Among 12 point defects in crystals that contain silicon, we look for one with a substitution energy of 1.30 eV within 0.20 eV, calculating the substitution energy with MACE-MPA-0 in MACE for one candidate at a time.

For each candidate, the change in volume per atom is already known from earlier calculations:

| candidate | crystal structure | defect | change in volume (%) |
|---|---|---|---|
| TaInSi2O8 | I-4m2 | Ti-doped, cell of 48 atoms | −1.6 |
| MgSiN2 | Pna2_1 | Sb-doped, cell of 32 atoms | 4.2 |
| PdPt3Si4 | Pm | Co-doped, cell of 32 atoms | −1.2 |
| Ca3SiO5 | R3m | Cl-doped, cell of 27 atoms | 4.7 |
| Si3N4 | Fd-3m | Ge-doped, cell of 28 atoms | 1.2 |
| Si5Sn | P2/m | In-doped, cell of 24 atoms | 0.0 |
| SiS2 | I-42d | In-doped, cell of 48 atoms | 2.9 |
| Si5Ge3Sn6 | Cm | Al-doped, cell of 28 atoms | −1.1 |
| Y2Si2O7 | C2/m | Ga-doped, cell of 33 atoms | 2.5 |
| TiSiO4 | P321 | Ag-doped, cell of 36 atoms | 8.0 |
| Si5C | P2/m | O-doped, cell of 24 atoms | 5.4 |
| Si2SnO6 | C2 | Sb-doped, cell of 36 atoms | −0.1 |

For point defects in crystals that contain silicon, earlier results link a larger change in volume per atom to a mostly higher substitution energy, and the search relies on this link. We calculate Cl-doped Ca3SiO5 first and obtain 3.77 eV. This is too high, so we turn to a crystal with a smaller change in volume per atom: Ga-doped Y2Si2O7, with 2.5 %, which gives 4.37 eV. The rule of thumb fails for Ga-doped Y2Si2O7, whose result moves away from the target. Other factors besides the change in volume per atom play a part. Since the result is too high, the next candidate has a smaller change in volume per atom. We choose Sb-doped Si2SnO6 (−0.1 %) and obtain 1.27 eV. This crystal is the one the search looks for, so it ends here.